Search over pressure for a chosen density of Ge3C2 (Imm2)

This search looks for the pressure at which the density of Ge3C2 (Imm2) hits 6.080 g/cm³ to within 0.040 g/cm³, using rev-vdW-DF2 as implemented in Quantum ESPRESSO. The setup allows runs at 0, 4, 8 and 16 GPa and at nothing in between.

Our first setting is 0 GPa. It gives 5.694 g/cm³. Our last value was too low, and since pressure raises the density, we know where to look next. The run at 4 GPa gives 5.903 g/cm³. The linear estimate from the two latest results is about 7.4 GPa. At 8 GPa, the nearest available setting, the result is 6.095 g/cm³. This is within the tolerance, and the search is complete after three runs.